### Candidates among crystals that contain calcium for a specified effective hole mass

Using PBE in CP2K 2026.2, I calculate the effective hole mass of one candidate at a time, looking among 10 crystals that contain calcium for a value of 1.22 mₑ within 0.05 mₑ. I start from the minimum direct gaps of the candidates, which earlier calculations provide:

| candidate | minimum direct gap (eV) |
|---|---|
| BaCa2Ti3O9 (Cmmm) | 2.006 |
| BaCaZr2O6 (Fm-3m) | 3.149 |
| CaF2 (rutile) | 6.647 |
| CaHfO3 (cubic perovskite) | 4.181 |
| CaHf2PbO6 (Amm2) | 3.280 |
| Sr2CaGa3Si3H3 (R3) | 0.985 |
| Ca3Se2S (P-6m2) | 3.004 |
| CaZn5O6 (P-4m2) | 1.022 |
| Ca2NbBiO6 (I4/m) | 2.168 |
| CaZnAsI (R3m) | 1.083 |

Guide for the choice: in earlier results for crystals that contain calcium, crystals with a larger minimum direct gap have mostly had a larger effective hole mass. Starting with Ca2NbBiO6, I obtain 0.47 mₑ. The result is below the target. Next is BaCaZr2O6, whose minimum direct gap is larger at 3.149 eV. It gives 1.25 mₑ. This crystal fits the requirement. Search complete.